The task: find, among 12 crystals that contain indium, a crystal whose Young's modulus comes within 2.0 GPa of 59.2 GPa. MACE computes one candidate after the other with MACE-MPA-0.

The following table collects the volume per atom of each candidate, as known from earlier calculations.

| candidate | volume per atom (Å³) |
|---|---|
| AlIn2P3 (I-4m2) | 24.5 |
| ZnIn2SiO6 (P-6m2) | 12.2 |
| Ga3InSb4 (P-43m) | 31.4 |
| ScInCu2S4 (P222_1) | 21.7 |
| GaInP2 (P-4m2) | 23.7 |
| Al2Ga2InAs2P3 (Cm) | 22.9 |
| In4SbAsP2 (P-4m2) | 29.6 |
| Li4In2CoCu (R3m) | 15.6 |
| KSrIn3P4 (P-43m) | 31.2 |
| GaInO3 (R32) | 11.6 |
| AlIn3Sb2P2 (Pmm2) | 29.3 |
| AlGaInSb2As (C222) | 23.9 |

Earlier data on crystals that contain indium suggest that the volume per atom and the Young's modulus move apart: a larger volume per atom mostly comes with a lower Young's modulus. The choice of candidates follows this.

We begin with GaInP2, which gives 93.5 GPa. To bring the value down, we try AlIn3Sb2P2, with a volume per atom of 29.3 Å³, which is larger. It returns 57.8 GPa. This is the crystal the search is after, found after two runs.